Which of 11 crystals of space group R-3m has a cohesive energy of 1.99 eV/atom within 0.06 eV/atom? To answer this, candidates were calculated one after another using Hartree-Fock as implemented in VASP. The atomic positions and cell parameters used were those obtained from a previous HSE06 relaxation. The candidates and their known mean atomic mass are as follows.

```
candidate  mean atomic mass (u)
GaCuS2                     49.3
AlCuO2                     30.6
AlAgO2                     41.7
AlCuS2                     38.7
ZnCN2                      26.4
MgGeN2                     31.2
MgCN2                      16.1
GaCuO2                     41.3
CdCN2                      38.1
GaAgO2                     52.4
HgCN2                      60.2
```

Among crystals of space group R-3m, a higher mean atomic mass has in earlier results mostly gone with a lower cohesive energy. The selection of candidates was guided accordingly.

We began with HgCN2, obtaining a cohesive energy of 1.86 eV/atom. This is too low, so a crystal with a lower mean atomic mass was chosen next: GaCuS2, with a mean atomic mass of 49.3 u. It gives 1.96 eV/atom. This is the crystal sought, identified after two runs.